The task is to identify which of 15 crystals that contain tantalum has a formation energy of -0.8128 eV/atom within 0.1000 eV/atom. Candidates are calculated one after another with MACE-MPA-0, using MACE 0.3.16. The candidates are listed below together with their mean nearest-neighbour distance, taken from earlier calculations.

| candidate | mean nearest-neighbour distance (Å) |
|---|---|
| Ta4Nb2O15 (Cm) | 1.9488 |
| ZrTaZnPd (P4mm) | 2.8073 |
| ZrTaZnPt (P4mm) | 2.8033 |
| YTaMo4 (F-43m) | 2.8389 |
| TiTa2Co8W (P3m1) | 2.4820 |
| ScTaPb2O6 (Fm-3m) | 2.1936 |
| TaZn2 (Cmmm) | 2.7565 |
| HfTaSi2 (R-3m) | 2.5876 |
| TaAlO4 (Pbcn) | 1.9067 |
| CaTa2PbO6 (I-42m) | 2.1599 |
| ScTaGa2 (Pmmm) | 2.8449 |
| Hf2Ta3Nb2C7 (I4mm) | 2.2348 |
| TiTaNbCo9 (P4mm) | 2.5595 |
| HfTa3Si3Ge (Pm) | 2.5376 |
| Ta5Nb (P-3m1) | 2.8645 |

In earlier results for crystals that contain tantalum, the mean nearest-neighbour distance and the formation energy mostly increase together. This relation, limited to crystals that contain tantalum, served as a guide in the search.

Starting with HfTaSi2, a value of -0.3572 eV/atom is obtained. A crystal with a smaller mean nearest-neighbour distance is required because the result lies above the target. TiTa2Co8W, with a mean nearest-neighbour distance of 2.4820 Å, is calculated next and gives -0.1847 eV/atom. The result for TiTa2Co8W moved away from the target, contrary to the rule of thumb, so the mean nearest-neighbour distance alone does not determine the outcome. The search is continued. As the value exceeds the target, a candidate with a smaller mean nearest-neighbour distance is chosen, namely Hf2Ta3Nb2C7 (2.2348 Å), which yields -0.7466 eV/atom. This is within the tolerance of the target, -0.8128 eV/atom, and this crystal is therefore identified as the one sought. The search ended after three runs.